Among 13 films that contain sulfur, a crystal with an electron affinity of 3.602 eV (tolerance 0.100 eV) is sought. Candidates are calculated one after the other with LDA using CP2K. All crystal structures had first been relaxed with r2SCAN before the values were calculated. In the following table, the band gap known from earlier calculations is shown for each candidate.

```json
[
  {"candidate": "CsCSN(100)", "crystal structure": "Pnma", "film": "12.3 Å", "band gap (eV)": 3.9},
  {"candidate": "Na4ZnCdS4(001)", "crystal structure": "I222", "film": "5.4 Å", "band gap (eV)": 1.9},
  {"candidate": "ScTlS2(11-20)", "crystal structure": "P6_3/mmc", "film": "9.3 Å", "band gap (eV)": 1.3},
  {"candidate": "Ga4CdAs4S(11-20)", "crystal structure": "R3m", "film": "4.0 Å", "band gap (eV)": 1.7},
  {"candidate": "Zn2CdS3(110)", "crystal structure": "Cmc2_1", "film": "17.5 Å", "band gap (eV)": 1.8},
  {"candidate": "MgS2(11-20)", "crystal structure": "R-3m", "film": "7.9 Å", "band gap (eV)": 1.0},
  {"candidate": "MgCdS2(11-20)", "crystal structure": "R3m", "film": "6.1 Å", "band gap (eV)": 2.2},
  {"candidate": "InAgS2(100)", "crystal structure": "Pna2_1", "film": "10.5 Å", "band gap (eV)": 0.8},
  {"candidate": "La2SO2(11-20)", "crystal structure": "P-3m1", "film": "6.0 Å", "band gap (eV)": 2.1},
  {"candidate": "ZnCd2Se2S(100)", "crystal structure": "I-4m2", "film": "6.3 Å", "band gap (eV)": 1.5},
  {"candidate": "CdPb4Te4S(11-20)", "crystal structure": "R3m", "film": "6.6 Å", "band gap (eV)": 0.2},
  {"candidate": "LaSO(110)", "crystal structure": "Cmce", "film": "10.7 Å", "band gap (eV)": 1.7},
  {"candidate": "MnZnS2(11-20)", "crystal structure": "P3m1", "film": "5.8 Å", "band gap (eV)": 0.6}
]
```

In earlier results for films that contain sulfur, the band gap and the electron affinity mostly change in opposite directions: a larger band gap is accompanied by a smaller electron affinity. The choice of candidates follows this trend.

Starting with Na4ZnCdS4(001), the result is 2.972 eV. Since the result is too low, a smaller band gap is required. The candidate ScTlS2(11-20) (1.3 eV) gives 3.256 eV. A straight line through the last two results puts the target at a band gap of about 0.6 eV. Of the remaining candidates, MnZnS2(11-20) comes nearest (0.6 eV) and gives 4.404 eV. A straight line through the last two results puts the target at a band gap of about 1.1 eV. Of the candidates left, MgS2(11-20) comes nearest, at 1.0 eV. It gives 4.290 eV. On the basis of the results obtained and the rule by which the search was guided, the wanted crystal is expected to have a band gap between 1.0 eV and 1.3 eV. No untried candidate falls within this range, and the search is therefore closed without a match. The closest result, 3.256 eV, was obtained for ScTlS2(11-20).